At which pressure does the density of Au (fcc) come to 18.780 g/cm³, within 0.060 g/cm³? Calculations with r2SCAN, performed in VASP 6.6.1, are used to answer this. Only the following settings can be evaluated: 0, 2.5, 5 and 7.5 GPa.

The first run, at 0 GPa, gives 18.613 g/cm³.

At this stage the result is too low. It is known that pressure raises the density. The search therefore moves to 5 GPa, where the value is 19.169 g/cm³.

The linear estimate based on the last two runs is approximately 1.5 GPa. The closest setting that can be used is 2.5 GPa, and it yields 18.898 g/cm³.

No setting is found. The target of 18.780 g/cm³ falls between the results of 0 GPa and 2.5 GPa, which are adjacent settings, and neither is within the tolerance. The result for 2.5 GPa, 18.898 g/cm³, is the closer of the two. Linear interpolation gives about 1.5 GPa as the setting that would meet the target.

A summary of the runs, arranged in the order in which they were made, is given in the following table.

```
pressure (GPa)  density (g/cm³)
0                        18.613
5                        19.169
2.5                      18.898
```